### Which share of O replaced by N gives Sc2SiGeO7 (Cm) the lattice parameter a we want?

For Sc2SiGeO7 (Cm), the aim is a lattice parameter a of 6.54 Å, within 0.01 Å. The question is what share of O replaced by N gets there, and PBEsol calculations in Quantum ESPRESSO 7.5 answer it. Runs are possible at 0, 4.76, 7.14 and 14.29 %, and at no other settings.

To begin with, a calculation at 0 % yields 6.47 Å.

A shortfall at the very edge of the range tells us where not to look. The search therefore continues on the one remaining side with 4.76 %, which returns 6.52 Å.

A linear estimate puts the target at about 6.7 %. With 7.14 % as the closest available setting, the calculation returns 6.54 Å.

This lands close enough to the target of 6.54 Å, and the search stops there.